**The mean nearest-neighbour distance of TaNbN2 (P-6m2) as a function of biaxial strain in the (0001) plane**

Calculations with PBE, run in GPAW, were set up to find the biaxial strain in the (0001) plane at which the mean nearest-neighbour distance of TaNbN2 (P-6m2) reached 2.2303 Å, give or take 0.0020 Å. Only a fixed set of settings was available for the simulations: -2, -1, 0, +1 and +2 %.

The initial run was made at 0 % and gave 2.2128 Å. The value so far was too low. Since stretching a crystal usually moves its atoms apart, the next run used +1 %, which gave 2.2213 Å.

According to a linear estimate from the last two points, the target lay at about +2.1 %. The run at +2 %, the nearest setting, gave 2.2298 Å. With that, the target of 2.2303 Å was met, and the search stopped.

The table that follows records all the runs in the order they took place.

| strain (%) | mean nearest-neighbour distance (Å) |
|---|---|
| 0 | 2.2128 |
| 1 | 2.2213 |
| 2 | 2.2298 |